A search of films that contain lithium for a given electron affinity

The task is to find, among 8 films that contain lithium, one with an electron affinity of 2.49 eV ± 0.09 eV. Candidates are calculated one after another with PBEsol in the unnamed code. The following values of band gap come from earlier calculations on the candidates.

```
candidate       crystal structure                     film  band gap (eV)
Li9CuO5(311)                    –  14 Å, Cu at the surface          1.923
LiSbO3(11-20)                 R-3                    5.2 Å          1.965
LiCl(110)               rock salt                    8.9 Å          5.058
Li9Bi2Sb(001)                Immm                   21.0 Å          0.609
Li3PS4(100)                 I-42m                   11.1 Å          2.237
LiAlO2(001)              P4_12_12                    7.8 Å          3.786
Na2Li3Br5(001)                  –  14 Å, Na at the surface          4.671
LiF(110)                rock salt                   15.6 Å          6.233
```

For films that contain lithium, earlier results suggest that the band gap and the electron affinity mostly move in opposite directions. Candidates with a larger band gap are therefore expected to have a smaller electron affinity.

We start with LiF(110). Its electron affinity comes out as 0.95 eV. The value is too low, so the search turns to a smaller band gap: LiAlO2(001), at 3.786 eV, gives 2.54 eV. The deviation is within the tolerance. The crystal sought has therefore been found after two runs.